The density of ThGa2 (I4_1/amd) is to reach 9.286 g/cm³ within 0.020 g/cm³. The biaxial strain in the (001) plane needed is found by calculations with r2SCAN in VASP 6.6.1. Only the settings -0.8, 0, +0.8 and +1.6 % are available for runs.

The first run, at +1.6 %, gives 9.072 g/cm³. Current value: too low. Because stretching a crystal usually lowers its density, the search moves to +0.8 % and obtains 9.178 g/cm³. A straight line through the last two runs reaches the target at about -0.02 %. The nearest available setting, 0 %, gives 9.283 g/cm³. That matches 9.286 g/cm³ within tolerance, and the search stops here, after three runs.